# Screening crystals that contain nickel for a target density

Target: a density of 6.6 g/cm³, within 0.4 g/cm³, among 11 crystals that contain nickel. Each candidate is calculated separately with SevenNet-l3i5 in SevenNet 0.13.0.

The mean atomic mass is already known for each candidate:

| candidate | structure | mean atomic mass (u) |
|---|---|---|
| Ni4GeSn | P-6m2 | 71.0 |
| Co2NiRu2 | R3m | 75.7 |
| CoNi2Pt3 | C2/m | 126.9 |
| Ni2PdPtSi4 | Pm | 66.4 |
| HfCoNiSi2 | I-4m2 | 70.5 |
| Mg3CdNi2Te6 | Pm | 89.0 |
| Al3Ni2 | P-3m1 | 39.7 |
| NiAg2Pd | Pmmm | 95.2 |
| TiNi2W | P4/mmm | 87.3 |
| CoNiPt2 | P2/m | 126.9 |
| FeCo2NiS6 | R3 | 42.5 |

Among crystals that contain nickel, a higher mean atomic mass has mostly gone with a higher density in earlier results, so the search uses that as a guide.

Candidate 1 is Ni4GeSn, with a density of 9.2 g/cm³. The result is above the target, so the next candidate should have a lower mean atomic mass. Al3Ni2 has 39.7 u and comes out at 4.8 g/cm³. A straight line through the last two results puts the target at a mean atomic mass of about 52.5 u. Among the remaining candidates, FeCo2NiS6 comes nearest, at 42.5 u. It gives 5.0 g/cm³. The result is below the target, so the next candidate should have a higher mean atomic mass. Ni2PdPtSi4 has 66.4 u and comes out at 8.1 g/cm³. Nothing found after four runs. The goal was 6.6 g/cm³, and the results point to a mean atomic mass somewhere between 42.5 u and 66.4 u. No candidate left to try sits in that range. The nearest value came from Ni2PdPtSi4, with 8.1 g/cm³.